MgTa2O6 (P4_2/mnm): strain along [001] under uniaxial stress needed for a given volume per atom

Goal: find the strain along [001] under uniaxial stress at which the volume per atom of MgTa2O6 (P4_2/mnm) reaches 11.70 Å³, within 0.01 Å³. Calculated with SevenNet-0 in SevenNet. The available settings are -1.6, -0.8, 0, +0.8 and +1.6 %. Nothing in between can be run.

Initial setting 0 %. Got 11.73 Å³.

-1.6 % is next, because stretching a crystal usually gives it more volume and the value so far is too high. It gives 11.66 Å³.

By a straight line through the last two points, the target lies at about -0.69 %. The run at -0.8 %, the closest setting available, gives 11.70 Å³.

That is within the tolerance. We stop here.